**Which biaxial strain in the (001) plane gives V2O5 (P2_1/m) the mean nearest-neighbour distance I wanted**

To find the biaxial strain in the (001) plane that brings the mean nearest-neighbour distance of V2O5 (P2_1/m) to 1.7015 Å (within 0.0010 Å), I ran a series of PET-OMAD-S+D3(BJ) calculations in UPET 0.3.1. For this I'm restricted to runs at -2.4, -1.2, 0, +1.2 and +2.4 %.

First I tried 0 %. That gives 1.6910 Å. At this point the value is too low. Since stretching a crystal usually moves its atoms apart, I moved to +2.4 %, which gave 1.7021 Å. That falls inside the tolerance, and the search took two runs in total. I'd expect exactly 1.7015 Å at around +2.27 %, interpolating between the runs.